The question addressed here is which of 15 elemental crystals reaches a Drude plasma energy of 10.795 eV, with a tolerance of 0.200 eV. It is answered by calculating the Drude plasma energy with PBE in SIESTA, candidate by candidate.

Previous calculations give the following values of the Fermi velocity for the candidates.

| candidate | structure | mean Fermi velocity (×10⁵ m/s) |
|---|---|---|
| Sn | bcc | 14.43 |
| Li | bcc | 8.42 |
| Sn | I4_1/amd | 12.46 |
| Na | C2/m | 10.56 |
| Sn | I4/mmm | 14.95 |
| Li | hcp | 7.66 |
| La | fcc | 4.11 |
| Pb | hcp | 11.13 |
| Sn | hcp | 12.46 |
| Ag | fcc | 14.18 |
| Na | hcp | 11.23 |
| Mo | bcc | 7.86 |
| Pb | bcc | 12.81 |
| Y | bcc | 2.70 |
| In | I4/mmm | 14.38 |

The search is guided by earlier results for elemental crystals: in these, a higher Fermi velocity is mostly accompanied by a higher Drude plasma energy. Calculated first, Li (bcc) gives a Drude plasma energy of 6.798 eV. This lies below the target. With its higher Fermi velocity of 14.95 ×10⁵ m/s, Sn (I4/mmm) is calculated next and gives 10.682 eV. This is close enough to the target of 10.795 eV, and the search concludes with this crystal after two runs.